### Searching crystals that contain chromium for a wanted mean nearest-neighbour distance

There are 15 crystals that contain chromium to choose from. We look for one with a mean nearest-neighbour distance of 2.60 Å, within 0.04 Å. The mean nearest-neighbour distance is calculated with r2SCAN in VASP 6.6.1, one candidate at a time. The mean atomic mass is already known for each candidate. The table lists it.

\begin{tabular}{lrr}
\hline
candidate & structure & mean atomic mass (u) \\
\hline
CrGe & P6\_3/mmc & 62 \\
CrWO6 & P2\_1 & 41 \\
Ca2Cr2O5 & P4/mmm & 29 \\
Sr2HfCrO6 & Fm-3m & 50 \\
Cr3Sn & Pm-3n & 69 \\
Ca3HfCrO7 & I4mm & 39 \\
Ti2Cr2CuAgS8 & Imm2 & 45 \\
Cr3Sn & P6\_3/mmc & 69 \\
NbCrC & P4/nmm & 52 \\
CrW & CsCl type & 118 \\
CrHO2 & I4/m & 21 \\
CrAl3 & Cu3Au type & 33 \\
CrGe2SeS2 & Immm & 57 \\
YCrO3 & Pnma & 38 \\
MgCr4CoO8 & F-43m & 30 \\
\hline
\end{tabular}

Earlier results for crystals that contain chromium show a trend. Those with a higher mean atomic mass mostly have a larger mean nearest-neighbour distance. We use this to choose the next candidate. CrWO6 is calculated first. Its mean nearest-neighbour distance is 1.71 Å. This is too low. So we pick a crystal with a higher mean atomic mass: CrW, with 118 u. It gives 2.61 Å. This crystal meets the tolerance. The search ends after two runs.